**Locating the pressure at which Li2O (antifluorite) reaches a target minimum direct gap**

Calculations with PBEsol+D3 in PySCF determine at which pressure the minimum direct gap of Li2O (antifluorite) comes to 5.98 eV within 0.04 eV. We relax all crystal structures with PBEsol before these calculations. The available settings are limited to 0, 3, 6 and 9 GPa.

The search begins at 0 GPa, which gives 5.29 eV. Since the first run starts from the edge of the range and gives too low a value, the search can only move one way. The run with 3 GPa follows and gives 5.54 eV. A linear estimate from the last two runs places the target near 8.3 GPa. We run the closest available setting, 9 GPa, and obtain 6.00 eV. This satisfies the tolerance, and the search concludes.